# Which of the crystals that contain zinc has the wanted minimum direct gap

Among 13 crystals that contain zinc, find one with a minimum direct gap of 1.568 eV to within 0.100 eV. Each candidate needs its own HSE06@PBE calculation in GPAW. The geometries come from an earlier relaxation with PBE. The mean atomic mass is already known for every candidate. It is listed below.

<table>
<tr><th>candidate</th><th>structure</th><th>mean atomic mass (u)</th></tr>
<tr><td>CaZn2TeS2</td><td>Imm2</td><td>60.4</td></tr>
<tr><td>ZnSe2</td><td>Pa-3</td><td>74.4</td></tr>
<tr><td>ZnCdSe2</td><td>Pmc2_1</td><td>83.9</td></tr>
<tr><td>ZnCd3Se4</td><td>Cm</td><td>89.8</td></tr>
<tr><td>Zn3CdS4</td><td>Amm2</td><td>54.6</td></tr>
<tr><td>ZnSiO3</td><td>C2/m</td><td>28.3</td></tr>
<tr><td>ZnPbSeS</td><td>R3m</td><td>95.9</td></tr>
<tr><td>ZnGeO3</td><td>R3c</td><td>37.2</td></tr>
<tr><td>SrZnSn2O6</td><td>P4/mmm</td><td>48.6</td></tr>
<tr><td>Zn2Ga2O5</td><td>P6_3/mmc</td><td>38.9</td></tr>
<tr><td>Ca2ZnCdO4</td><td>Pm</td><td>40.2</td></tr>
<tr><td>Mg4ZnSe5</td><td>I4/m</td><td>55.7</td></tr>
<tr><td>HfZn4Si2GeN8</td><td>P1</td><td>42.6</td></tr>
</table>

Earlier results for crystals that contain zinc show a pattern. Those with a higher mean atomic mass mostly have a smaller minimum direct gap. This guides our choice.

Zn2Ga2O5 comes first. Its minimum direct gap is 2.772 eV. Too high. The next candidate should have a higher mean atomic mass. We take CaZn2TeS2 (60.4 u), which gives 1.613 eV. This crystal meets the target of 1.568 eV. The search is complete.